In this section I try to find which of 15 crystals that contain zinc has a band gap of 2.0 eV to within 0.2 eV, calculating the band gap of one candidate after another with G0W0@PBE in VASP. All calculations were done on structures that had previously been relaxed with PBE. Since the mean atomic mass is already available for every candidate, it is given in the following table.

| candidate | mean atomic mass (u) |
|---|---|
| ZnCdTeSe (Pmm2) | 96.1 |
| Zn2Cd2SeS3 (P3m1) | 66.3 |
| MgZn3O4 (P3m1) | 35.6 |
| ZnS (wurtzite) | 48.7 |
| ZnF2 (rutile) | 34.5 |
| ZnSiO3 (R32) | 28.3 |
| ZnCdHgS3 (P3m1) | 79.1 |
| MgZnCdTe3 (P3m1) | 97.5 |
| Zn2TeSe (P3m1) | 84.3 |
| BaSrZn2N2F2 (P4mm) | 52.7 |
| MgZnGe2O6 (R3) | 33.1 |
| Zn2CdHgS4 (P3m1) | 71.5 |
| ZnSnO2 (R-3m) | 54.0 |
| Zn2SiO4 (I4/mmm) | 31.8 |
| ZnPb2S3 (P3m1) | 96.0 |

Previous results for crystals that contain zinc reveal a tendency for a higher mean atomic mass to accompany a smaller band gap, and the candidates were chosen with this in mind.

The first calculation was done for Zn2SiO4, and the result is 2.8 eV. The result is too high, which points to a higher mean atomic mass. The next candidate is therefore MgZn3O4, with a mean atomic mass of 35.6 u, and it gives 2.4 eV. The value is above the target, so the search moves to a candidate with a higher mean atomic mass. This is BaSrZn2N2F2, whose mean atomic mass is 52.7 u, and it gives 2.0 eV. This value is sufficiently close to the target, so this crystal is the one the search was aiming for.